Matching a target ionisation energy within films that contain gallium

The target is an ionisation energy of 5.87 eV, within 0.10 eV, among 16 films that contain gallium. We evaluate the candidates singly with HSE06@PBE in GPAW 26.7.0. The crystal structures stem from an earlier PBEsol relaxation. From earlier calculations, the band gap of each candidate is known:

| candidate | crystal structure | film | band gap (eV) |
|---|---|---|---|
| Li3AlGa2O6(010) | C2/m | 4.3 Å | 3.70 |
| AlGaAsP(010) | Pmc2_1 | 6.8 Å | 1.89 |
| AlGa2As3(010) | Cm | 12.1 Å | 1.54 |
| Ga4Sb2AsP(010) | Cm | 10.3 Å | 1.19 |
| Al2GaP3(100) | I-4m2 | 7.7 Å | 2.08 |
| Ga2InAs2P(100) | I-4m2 | 8.1 Å | 1.53 |
| GaIn2P3(010) | Imm2 | 12.1 Å | 1.87 |
| GaP(110) | zinc blende | 9.6 Å | 1.58 |
| YGaO3(001) | C2/m | 18.1 Å | 3.25 |
| Ga2InN3(110) | – | 10 Å, In at the surface | 1.16 |
| AlGaO3(11-20) | R3c | 7.3 Å | 3.95 |
| AlGa5P6(010) | Cm | 11.5 Å | 1.76 |
| GaAlAs2(11-20) | P3m1 | 16.0 Å | 1.72 |
| Ga3AlN4(11-20) | P3m1 | 4.7 Å | 2.67 |
| NaLiGa2Te4(100) | I-4 | 13.5 Å | 2.27 |
| GaPO4(100) | I-4 | 9.9 Å | 5.14 |

Among films that contain gallium, a larger band gap mostly goes with a higher ionisation energy, according to earlier results. The search uses this to pick the next candidate. For YGaO3(001), the first candidate, we obtain an ionisation energy of 7.90 eV. The result exceeds the target. We therefore pick Ga2InAs2P(100), whose band gap is smaller at 1.53 eV, and obtain 5.26 eV. From a linear estimate, the target lies at a band gap of about 1.93 eV. Among the candidates left, AlGaAsP(010) is closest with 1.89 eV, giving 5.56 eV. A linear estimate from the last two results suggests a band gap of about 2.26 eV. Among those left, NaLiGa2Te4(100) is closest with 2.27 eV. Its result is 5.79 eV. It is the crystal the search is after, so no further candidate is checked.